# Screening crystals that contain gallium for a target band gap

Among 11 crystals that contain gallium, which one has a band gap equal to 1.3 eV, to within 0.1 eV? We answer this by calculating the band gap of candidates in turn, using PBE in Quantum ESPRESSO 7.5. The crystal structures had been relaxed beforehand with PBEsol. The known mean atomic masses of the candidates are these.

| candidate | structure | mean atomic mass (u) |
|---|---|---|
| GaCuSe2 | P-4m2 | 73 |
| Ga2In3N5 | C2/m | 55 |
| GaBiO3 | cubic perovskite | 65 |
| Al7GaP8 | R3m | 32 |
| AlGaAsN | Cm | 46 |
| NbGaO4 | C2/m | 38 |
| Al2Ga2Sb3P | R3m | 74 |
| Sc4AlGaN6 | Cmmm | 30 |
| Al2Ga2AsP3 | Pm | 45 |
| AlGaInN3 | C2/m | 42 |
| YAl2Ga2InSb6 | Cm | 94 |

Among crystals that contain gallium, a higher mean atomic mass has mostly gone with a smaller band gap in earlier results, and this guides which candidate to try.

Starting with Ga2In3N5, the calculation gives 0.4 eV. That is too low, so we turn to a crystal with a lower mean atomic mass: NbGaO4, whose mean atomic mass is 38 u. It gives 3.6 eV. The straight line through the last pair of results reaches the target at a mean atomic mass of about 50 u. We therefore take AlGaAsN, whose mean atomic mass is 46 u, and find 0.0 eV. Drawing a straight line through the two most recent results, we expect the target near a mean atomic mass of 43 u. The closest remaining candidate is AlGaInN3, at 42 u, which yields 1.5 eV. From a linear estimate, a mean atomic mass of about 43 u should hit the target. Of the remaining crystals, Al2Ga2AsP3 is closest at 45 u, and its result is 1.3 eV. With this result we have found the crystal sought, and the search ends.